Among 11 crystals that contain chlorine, a crystal with a shear modulus of 8.4 GPa, within 1.0 GPa, is sought. Candidates are calculated one after another with PET-OMAD-S, using UPET 0.3.1. For each candidate, the volume per atom has already been calculated. The values are as follows.

<table>
<tr><th>candidate</th><th>volume per atom (Å³)</th></tr>
<tr><td>K5Br2Cl3 (R-3m)</td><td>32.23</td></tr>
<tr><td>CuRh2N2Cl2 (R3m)</td><td>13.74</td></tr>
<tr><td>Pt2NCl (P-4m2)</td><td>14.99</td></tr>
<tr><td>BaSbCl (Cc)</td><td>35.93</td></tr>
<tr><td>Ca6AsPCl6 (P4/mmm)</td><td>25.81</td></tr>
<tr><td>Cs2GeSnCl6 (P4/mmm)</td><td>30.91</td></tr>
<tr><td>Ca2NCl (R-3m)</td><td>18.42</td></tr>
<tr><td>KNa3Cl4 (Pm-3m)</td><td>24.62</td></tr>
<tr><td>CsPbI2Cl (Pmmm)</td><td>42.07</td></tr>
<tr><td>K2InAgCl6 (Fm-3m)</td><td>27.05</td></tr>
<tr><td>Cs2Ag2Br3Cl3 (Fmm2)</td><td>29.14</td></tr>
</table>

The choice of the next candidate is guided by earlier results for crystals that contain chlorine, in which a larger volume per atom is mostly accompanied by a lower shear modulus.

1. For Cs2Ag2Br3Cl3, the first candidate, the result is 9.7 GPa.
2. Because the result lies above the target, the choice falls on a crystal with a larger volume per atom, namely Cs2GeSnCl6 (30.91 Å³). The calculated value is 12.7 GPa.
3. The result for Cs2GeSnCl6 moved away from the target, contrary to the rule of thumb, which shows that the volume per atom is not the only factor. The search continues. To bring the result down, a candidate with a larger volume per atom is needed. The next calculation is for K5Br2Cl3, with a volume per atom of 32.23 Å³, and gives 8.8 GPa.

With this result inside the tolerance, the search identifies this crystal as the one sought.